Which of 10 films that contain cobalt has a density of states near the Fermi level of 1.28 states/eV per atom, within 0.04 states/eV per atom, was determined by calculating the density of states near the Fermi level of the candidates one by one with PBEsol in the unnamed code. The mean nearest-neighbour distance of each candidate, as known from earlier calculations, is listed in the following table.

```
candidate	crystal structure	film	mean nearest-neighbour distance (Å)
VCoB2(100)	I-4m2	7.4 Å	1.93
Fe2CoNi2(110)	I4/mmm	5.2 Å	2.43
CoCu3(001)	C2/c	5.3 Å	2.42
Co3Ni3Pd2Pt(11-20)	–	8 Å, Pt at the surface	2.40
CoCu2Ru(11-20)	P3m1	5.1 Å	2.40
Sr2CoCu2S2O2(100)	I4/mmm	5.7 Å	2.19
SrYCoO4(100)	I4mm	7.4 Å	2.02
Co3Pd2PtO6(100)	C2/m	4.9 Å	1.89
CoNiPd2(110)	–	8 Å, Co at the surface	2.52
Co2SbAs(010)	Cm	11.0 Å	2.34
```

Earlier results for films that contain cobalt show that those with a larger mean nearest-neighbour distance mostly have a higher density of states near the Fermi level. This trend was used to guide the choice of candidates. The calculation for CoCu2Ru(11-20), chosen as the first candidate, yielded 0.99 states/eV per atom. This result is too low, so a crystal with a larger mean nearest-neighbour distance was chosen next: CoNiPd2(110), whose mean nearest-neighbour distance is 2.52 Å. It gave 1.62 states/eV per atom. Fitting a straight line to the last two results pointed to a mean nearest-neighbour distance of about 2.46 Å. Next was Fe2CoNi2(110), with 2.43 Å, the nearest available. Result: 1.32 states/eV per atom. This crystal matches the target of 1.28 states/eV per atom within the tolerance and was accordingly taken as the result of the search.